Using r2SCAN+D3(BJ) in the unnamed plane-wave code, we calculate the mean nearest-neighbour distance of SiGe3O8 (C2/m) at several settings of the share of Ge replaced by Sn, looking for the one that gives 1.81 Å within 0.01 Å. Runs are available at 0, 33.3, 66.7 and 100 % and at no other settings.

Our starting point is 33.3 %, which gives 1.84 Å. The value is above the target, but a single run does not show the direction. A second run at 0 % gives 1.82 Å. We are now close enough to the target of 1.81 Å, and the search is complete after two runs.